### MgGeN2 (R3m): setting the mean nearest-neighbour distance by changing the biaxial strain in the (0001) plane

For MgGeN2 (R3m), the biaxial strain in the (0001) plane is changed until the mean nearest-neighbour distance is 1.8543 Å, within 0.0020 Å. All runs are done with LDA in CP2K. Only the values -2, -1, 0, +1 and +2 % can be sampled in the calculations.

At +2 %, the first run gives 1.8701 Å. The value is too high at this point. We moved to 0 %, since stretching a crystal usually moves its atoms apart. The new value is 1.8543 Å. This value is close enough to the target. The search is complete after two runs.